The question is which strain along [0001] under uniaxial stress brings the minimum direct gap of Si3N4 (P6_3/m) to 4.325 eV, within 0.020 eV. Calculations with PBE in GPAW answer it. The set of possible settings is limited to 0, +0.8, +1.6 and +2.4 %.

First setting: 0 %. Result: 4.451 eV. The first setting lay at the edge of the range. The resulting value was too high. The search could only continue in one direction. It continued with +1.6 %. The value there is 4.218 eV. A straight line through the last two results points to roughly +0.87 %. The next run uses +0.8 %, the nearest setting. It yields 4.337 eV. This meets the target of 4.325 eV within the tolerance. The search stops after three runs.